**Screening crystals that contain strontium for a given minimum direct gap**

Here we search 15 crystals that contain strontium for a minimum direct gap of 2.90 eV within 0.10 eV. We run r2SCAN calculations in the unnamed code, one candidate after the other. The table below lists the formation energy of each candidate, taken from earlier calculations.

| candidate | formation energy (eV/atom) |
|---|---|
| BaSrHf2O6 (Pmm2) | −3.6351 |
| BaSrHfTiO6 (F-43m) | −3.5258 |
| Ba2SrZr3O9 (Cmmm) | −3.5810 |
| SrSn2PbO6 (Pmm2) | −2.0067 |
| BaSrZr2O6 (R3m) | −3.5699 |
| SrGeO3 (P6_3mc) | −2.3535 |
| Sr6SeCN2 (P4/mmm) | −0.5185 |
| SrAl2SnO6 (I-42m) | −2.6833 |
| SrZrAl2O6 (R32) | −3.2916 |
| SrBiSbO6 (P312) | −1.7828 |
| Sr2ZrPbO6 (Amm2) | −2.6860 |
| Sr3TaIn3Si2O14 (P321) | −2.7728 |
| SrMoO4 (I4_1/a) | −2.7735 |
| SrMg2As2 (P-3m1) | −1.1657 |
| SrZrO3 (P4mm) | −3.5484 |

Earlier results for crystals that contain strontium suggest a trend: a higher formation energy usually comes with a smaller minimum direct gap. The choice of candidates follows this trend. We start with Sr6SeCN2. Its minimum direct gap is 0.34 eV. The result is below the target, so the next candidate should have a lower formation energy. We take SrGeO3, whose formation energy is −2.3535 eV/atom, and get 4.15 eV. Drawing a straight line through the two latest results, we expect the target at a formation energy of about −1.7515 eV/atom. We take SrBiSbO6, at −1.7828 eV/atom, and obtain 2.48 eV. The linear estimate gives a formation energy of about −1.9263 eV/atom. The nearest candidate left is SrSn2PbO6, whose formation energy is −2.0067 eV/atom, and its result is 2.95 eV. The calculation for SrSn2PbO6 gives 2.95 eV, which meets the target. In all, the search took four runs.